# Searching crystals of space group Pm for a target effective hole mass

Which of 13 crystals of space group Pm has an effective hole mass of 1.19 mₑ, within 0.04 mₑ? We calculate the effective hole mass for one candidate at a time, using PBE in GPAW. The table below lists the band gap of each candidate. These values come from earlier calculations.

| candidate | band gap (eV) |
|---|---|
| Bi2Sb2Te5Se | 0.453 |
| MgCd3SeS3 | 1.238 |
| Al3InO6 | 1.641 |
| HfSi5N8 | 2.874 |
| AlGa2BP4 | 0.821 |
| Mg3Zn4CdSe8 | 1.422 |
| Mg2Zn2TeSeS2 | 1.047 |
| Mg3Zn4CdO8 | 1.283 |
| Mg3Zn4CdTe8 | 1.241 |
| MgZn2CdS4 | 1.850 |
| TiSnPb2O6 | 1.923 |
| Zn3CdTe3S | 0.714 |
| Mg3Zn4CdS8 | 2.191 |

The choice was guided by earlier results for crystals of space group Pm. In that group, those with a larger band gap mostly have a larger effective hole mass.

The search begins with Mg3Zn4CdS8. Its effective hole mass is 0.56 mₑ. The result is below the target. The next candidate should have a larger band gap. We choose HfSi5N8, at 2.874 eV. It gives 1.18 mₑ. That matches the target of 1.19 mₑ within the tolerance. The search ends with this crystal.